For 10 crystals of space group Pmmm, a density of states near the Fermi level of 1.38 states/eV per atom is sought, within 0.04 states/eV per atom. One candidate at a time is calculated, using LDA in FLEUR MaX-R8.1. Relaxation of the structures was done beforehand, with PBEsol.

Known values of mean atomic mass are given for all candidates in the following table.

| candidate | mean atomic mass (u) |
|---|---|
| Fe2CoPt | 91.43 |
| CsLaSi4 | 64.03 |
| NaLaSi4 | 45.71 |
| ZrWSi2 | 82.81 |
| Co3Ni2Ru | 65.88 |
| Fe2NiPt | 91.37 |
| FeNi3 | 57.98 |
| KLaSi4 | 48.39 |
| ZrTiSi2 | 48.82 |
| RbLaSi4 | 56.12 |

Among crystals of space group Pmmm, a higher mean atomic mass has mostly been found together with a higher density of states near the Fermi level. The choice of candidates is guided by this. The first choice is ZrTiSi2, with a result of 0.51 states/eV per atom. The result is too low. A higher mean atomic mass is therefore sought. ZrWSi2 is chosen (82.81 u), and it gives 0.56 states/eV per atom. The value is too low. The next candidate, Fe2CoPt, has a higher mean atomic mass (91.43 u). For it, 1.38 states/eV per atom is obtained. This crystal is accordingly the one looked for, and no further crystals are examined.